We want to find the biaxial strain in the (11-20) plane at which LiF (wurtzite) has a minimum optical phonon frequency of 148.4 cm⁻¹, give or take 0.6 cm⁻¹. To find it, we run PBEsol calculations in VASP. The available settings are limited to -2, -1, 0, +1 and +2 %.

We start at +2 % and get 135.8 cm⁻¹.

The value from the first run, made at one end of the range of settings, is too low. The remaining candidates all lie on one side of it. Taking 0 % next, we get 145.3 cm⁻¹.

From a straight line through the previous two runs, the estimate is about -0.7 %. The next run is at -1 %, as near to it as we can get, giving 146.5 cm⁻¹.

A straight line through the last two runs reaches the target at about -2.6 %. The nearest setting available is -2 %, which gives 148.3 cm⁻¹.

The result falls within the tolerance, so the search is finished after four runs.

All the runs from this section are collected in the following table, in the order in which they were done.

```
strain (%)	min. optical phonon at Γ (cm⁻¹)
2	135.8
0	145.3
-1	146.5
-2	148.3
```